We search 11 films with (111) faces that contain platinum for a surface energy of 1.814 J/m² within 0.040 J/m², calculating each candidate separately with PET-OMat-S in UPET.

Earlier calculations supply these values of the mean nearest-neighbour distance for the candidates:

| candidate | crystal structure | film | mean nearest-neighbour distance (Å) |
|---|---|---|---|
| TiPt3(111) | Cu3Au type | 9.0 Å | 2.658 |
| PdPt3(111) | Cu3Au type | 9.1 Å | 2.769 |
| CdPt3(111) | Cu3Au type | 6.9 Å | 2.802 |
| K2PtBr6(111) | Fm-3m | 12.2 Å | 2.735 |
| Fe3Pt(111) | Cu3Au type | 8.6 Å | 2.597 |
| Ni3Pt(111) | Cu3Au type | 8.4 Å | 2.540 |
| Ag3Pt(111) | Cu3Au type | 6.9 Å | 2.846 |
| MnPt3(111) | Cu3Au type | 6.8 Å | 2.736 |
| CoPt3(111) | Cu3Au type | 8.8 Å | 2.682 |
| Cu3Pt(111) | Cu3Au type | 8.5 Å | 2.595 |
| VPt3(111) | Cu3Au type | 11.3 Å | 2.690 |

For films with (111) faces that contain platinum, earlier results link a larger mean nearest-neighbour distance to a lower surface energy in most cases, and the choice of the next candidate follows this trend.

We start with VPt3(111), whose surface energy comes out as 1.571 J/m². Too low, so we choose TiPt3(111), whose mean nearest-neighbour distance is smaller at 2.658 Å. Its result is 1.597 J/m². That is too low, so the next candidate has a smaller mean nearest-neighbour distance: Cu3Pt(111), at 2.595 Å. It gives 1.467 J/m². Contrary to the rule of thumb, Cu3Pt(111) moves the result away from the target, so the mean nearest-neighbour distance does not tell the whole story. Since the value is too low, we move to a smaller mean nearest-neighbour distance and calculate Ni3Pt(111) (2.540 Å), which yields 1.827 J/m². This crystal meets the target, and the search ends.